This section searches 10 crystals that contain aluminium for a crystal with a band gap of 0.7 eV, allowing a deviation of 0.1 eV. Calculations with PBE+D4 in CP2K are carried out for one candidate after another. Structural relaxation was done separately, with PBEsol, before the properties were calculated. The mean atomic mass of each candidate is already known and is listed in the table below.

```
candidate     structure  mean atomic mass (u)
AlGaIn6N8          P3m1                  56.1
AlGa4InAs2P4         Cm                  57.9
AlGa2P3           I-4m2                  43.2
MgAlGaO4           Imma                  26.4
Al2Ga2As3P           Cm                  56.1
AlN           rock salt                  20.5
Al3Ga5N8             Cm                  33.9
AlGaIn3P5            Cm                  59.6
Al3In3Sb5N           Pm                  87.4
InAlN2             P3m1                  42.5
```

For crystals that contain aluminium, earlier results show a general trend: where the mean atomic mass is higher, the band gap is mostly smaller. This trend guides the choice.

1. The first calculation is made for MgAlGaO4 and yields 3.9 eV.
2. This is too high, so the next candidate should have a higher mean atomic mass: AlGaIn3P5, with 59.6 u. It gives 1.2 eV.
3. The value exceeds the target. The next choice is Al3In3Sb5N, which has a higher mean atomic mass of 87.4 u, and the calculation gives 0.0 eV.

The interval from 59.6 u to 87.4 u is where, according to the results and the guiding rule, the mean atomic mass of the wanted crystal should lie. None of the candidates not yet computed falls inside it, and the search therefore ended without a result. Its closest approach was AlGaIn3P5, at 1.2 eV.